Among 13 crystals that contain oxygen, a crystal with an effective electron mass of 0.678 mₑ, within 0.020 mₑ, was sought. The effective electron mass was calculated for one candidate at a time with r2SCAN in VASP. Structural relaxation was carried out beforehand with PBE.

For each candidate, the minimum direct gap is available from earlier calculations and is given in the following table.

| candidate | minimum direct gap (eV) |
|---|---|
| HfGe3O8 (Immm) | 1.94 |
| AlNO4 (P6_3mc) | 4.91 |
| AlAsO4 (P3_121) | 4.44 |
| BaSrCaMgSn2O8 (P3m1) | 2.58 |
| MgCdSn2O6 (Cm) | 1.75 |
| Y2O3 (R-3c) | 5.17 |
| Zr3GeO8 (Amm2) | 3.08 |
| KScSn2O6 (Amm2) | 2.30 |
| CdSi2GeO7 (C2) | 3.58 |
| LaTaPb2O6 (Pmm2) | 2.41 |
| K2TaSbO6 (Fm-3m) | 2.77 |
| HfCdSi2O7 (C2) | 4.31 |
| Li2TaNbO6 (P4/m) | 2.75 |

Among crystals that contain oxygen, a larger minimum direct gap has mostly gone with a larger effective electron mass in earlier results, and the selection was made accordingly. For BaSrCaMgSn2O8, the first candidate, the calculated effective electron mass is 0.388 mₑ. To raise the result, a candidate with a larger minimum direct gap was selected: AlNO4, with 4.91 eV. It gives 0.676 mₑ. This crystal is the one sought, and the search ends after two runs.